Search over share of In replaced by Al for a wanted mean nearest-neighbour distance of GaIn3P4 (Pm)

Using SIESTA with PBEsol, the search determines the share of In replaced by Al at which the mean nearest-neighbour distance of GaIn3P4 (Pm) equals 2.438 Å, within a tolerance of 0.010 Å. No runs can be made between the listed settings, which are 0, 33.3, 66.7 and 100 %.

At 66.7 %, the starting point, the result is 2.387 Å. This is too low, and a single run does not show which way the setting should move, so a second run follows at 0 %. It gives 2.464 Å. A straight line through the last two runs reaches the target at about 23 %. The nearest available setting is 33.3 %, which gives 2.415 Å. The search ends without a setting that satisfies the tolerance. Its best result comes from 33.3 %, at 2.415 Å. Since the target of 2.438 Å falls between the values for the adjacent settings 0 % and 33.3 %, a linear estimate between them puts the matching setting near 18 %.